We look for a minimum direct gap of 1.551 eV, within 0.100 eV, among 14 crystals that contain zinc. The candidates are calculated one after the other with GLLB-SC, run in GPAW. The crystal structures were relaxed beforehand with r2SCAN, a different method from the one used for these values.

The mean atomic mass is already known for every candidate. It is listed below.

```
candidate      structure  mean atomic mass (u)
ZnCdTe2               Cm                108.25
VZn2N3            Cmc2_1                 37.29
Mg5ZnS6             C2/m                 31.61
Mg2Zn2Te3Se         Fmm2                 80.14
CaZnF4            I4_1/a                 30.24
ZnTe         zinc blende                 96.49
ZnSiN2              R-3m                 30.37
ZnCdSeS           Pmc2_1                 72.21
Zn4TeSeS2           P3m1                 66.53
ZnGa2Se4             I-4                 74.39
Zn2SeS            Pmn2_1                 60.45
ZnCd3Se4              Pm                 89.81
MgZnTeSe            P3m1                 74.06
Zn3HgSe4            P3m1                 89.08
```

Among crystals that contain zinc, a higher mean atomic mass has mostly gone with a smaller minimum direct gap in earlier results. This helps us decide which candidate to try.

The first candidate is Mg5ZnS6, which gives 3.799 eV. Too high. To bring the value down, we move to a higher mean atomic mass. The next candidate is Zn2SeS with 60.45 u, and it gives 2.740 eV. From the last two points, a straight line gives a mean atomic mass of about 92.83 u for the target. We pick ZnCd3Se4, whose mean atomic mass of 89.81 u is nearest, and obtain 1.499 eV. This crystal meets the target of 1.551 eV. The search took three runs.